We look for the biaxial strain in its plane that brings the ionisation energy of Al2SeS (single layer) to 5.645 eV, allowing a deviation of 0.010 eV. The runs are revPBE calculations carried out in GPAW 26.7.0. Before these calculations, the structures were relaxed with PBEsol, which is not the method used for the values themselves. Here the available settings are 0, +1.5, +3 and +6 %, and results exist for no others.

The first run, at 0 %, gives 5.724 eV. We started at one end of the available settings, and the value there is too high. Only the settings on the opposite side can help, so the next run uses +3 % and yields 5.576 eV.

A linear estimate based on the last two runs gives about +1.6 %. The nearest possible setting, +1.5 %, yields 5.649 eV. This meets the target of 5.645 eV within the tolerance, which ends the search.

The following table gathers the runs from the steps above, kept in the sequence in which they were made.

\begin{tabular}{lr}
\hline
strain (\%) & ionisation energy (eV) \\
\hline
0 & 5.724 \\
3 & 5.576 \\
1.5 & 5.649 \\
\hline
\end{tabular}